We search 11 crystals that contain germanium for a Debye temperature of 352.49 K, within 10.00 K. Candidates are calculated one by one with PET-OMAD-S in UPET. The volume per atom of every candidate is known from earlier calculations. The table lists them.

| candidate | volume per atom (Å³) |
|---|---|
| Ge7C (Pmn2_1) | 19.716 |
| VW2Si4Ge2 (C2/m) | 13.618 |
| TiNiGe (half-Heusler) | 14.585 |
| MgIn2GeN4 (I-4) | 13.523 |
| MgGeAsP (I2_12_12_1) | 23.207 |
| Pd4Si3Ge (R3) | 14.283 |
| RuMo3Ge4 (R3) | 14.832 |
| Si4Ge4SnC (R3m) | 20.092 |
| Si7GeC8 (P3m1) | 10.540 |
| GeSn4PbSe6 (C2/m) | 25.854 |
| CaMgGe2O6 (R-3) | 12.256 |

Earlier results for crystals that contain germanium link the two properties: a larger volume per atom usually means a lower Debye temperature. We use this to choose. Starting with Si7GeC8, we obtain 1028.27 K. This lies above the target. We move to a larger volume per atom and pick GeSn4PbSe6 (25.854 Å³). It gives 222.44 K. With a straight line through the last two results, we expect the target near a volume per atom of 23.383 Å³. We take MgGeAsP (23.207 Å³) and get 317.10 K. The value is too low. Next comes Ge7C, whose volume per atom is smaller, at 19.716 Å³. It gives 343.41 K. This is the crystal we looked for.